For NbN (I4_1md), we look for the biaxial strain in the (001) plane that brings the density to 8.14 g/cm³, to within 0.02 g/cm³, using PBE calculations in CP2K 2026.2. The available settings are limited to -2.25, -1.5, -0.75 and 0 %.

Run one is at 0 % and comes out at 8.01 g/cm³. The value so far is too low. Since stretching a crystal usually lowers its density, the next run uses −0.75 %, which gives 8.10 g/cm³.

The result moved toward the target without reaching it, so −1.5 % comes next. It gives 8.20 g/cm³. No setting hits the target. −1.5 % and −0.75 % are neighbouring settings whose results bracket 8.14 g/cm³, but neither is within tolerance. The closer one is −0.75 %, at 8.10 g/cm³, and a straight line between the two results crosses 8.14 g/cm³ at about −1.05 %.